### Adjusting thickness of a film with (001) faces to reach a target electron affinity for LiI (rock salt)

This section determines the thickness of a film with (001) faces for which the electron affinity of LiI (rock salt) is 1.555 eV within 0.010 eV. All runs use HSE06@PBE in GPAW. Structural relaxation had been carried out beforehand with PBEsol. Runs are available at 5.9, 8.9, 11.8 and 14.8 Å and at no intermediate or further settings.

The run at 14.8 Å is the first and gives 1.364 eV. With the first run at the edge of the range giving too low a value, the search could only move in one direction. 8.9 Å was therefore used next and gave 1.421 eV. Since the value moved toward the target but did not reach it, the next run is at 5.9 Å, further in the same direction. It gives 1.555 eV. The result is within the tolerance, which ends the search. In total, three runs were needed.

The following table gives every run described above, in the order performed.

```
thickness (Å),electron affinity (eV)
14.8,1.364
8.9,1.421
5.9,1.555
```